We looked for a Debye temperature of 595.8 K, within 20.0 K, among 15 crystals of four elements. One candidate at a time was calculated with PBEsol in VASP 6.6.1. Previous calculations give the mean nearest-neighbour distance of all candidates. They are summarised in the table that follows.

| candidate | structure | mean nearest-neighbour distance (Å) |
|---|---|---|
| AlGaPN | Pmn2_1 | 2.024 |
| AlGaInP3 | P3m1 | 2.400 |
| YSc2AlN4 | R-3m | 2.217 |
| Al3NiIrRu | P3m1 | 2.522 |
| AlGaSbP | Pmm2 | 2.463 |
| Li5GaTeN2 | P4/mmm | 2.096 |
| GaBAsN | Cm | 1.806 |
| LuTa2InO8 | P2 | 1.968 |
| Ba2ZnWO6 | Fm-3m | 2.135 |
| CsRbPtI6 | F-43m | 2.961 |
| MgBeCdS3 | P3m1 | 2.286 |
| BaSrMo2O8 | I-4 | 1.920 |
| GaTlCu2S4 | I-42m | 2.317 |
| In2CuSbS2 | I-4m2 | 2.477 |
| ZnCd3Se3S | Amm2 | 2.512 |

The search is guided by a trend seen in earlier results for crystals of four elements. In these, a larger mean nearest-neighbour distance is mostly accompanied by a lower Debye temperature.

The first calculation, for AlGaSbP, gave 337.5 K. Since the value was below the target, we chose a crystal with a smaller mean nearest-neighbour distance. The choice was LuTa2InO8, at 1.968 Å, which gave 389.6 K. The last result fell short of the target. We therefore moved to a smaller mean nearest-neighbour distance and calculated GaBAsN (1.806 Å), obtaining 583.1 K. It is therefore the crystal that was looked for. The search required three runs.